**Locating the biaxial strain in the (001) plane at which HfSiO4 (I4_1/amd) reaches a target band gap**

At which biaxial strain in the (001) plane does the band gap of HfSiO4 (I4_1/amd) reach 5.15 eV, within 0.01 eV? This is answered with LDA calculations in VASP 6.6.1. Runs are available only at 0, +1, +2 and +3 %.

First run, at 0 %: 5.42 eV. Run one sat at the edge of the available settings and came out too high. With one side left to search, +2 % is next. Result: 5.24 eV. A straight line through the last two runs reaches the target at about +3.0 %. The nearest available setting, +3 %, gives 5.15 eV. The target was 5.15 eV. This result is within tolerance, and the search stops here.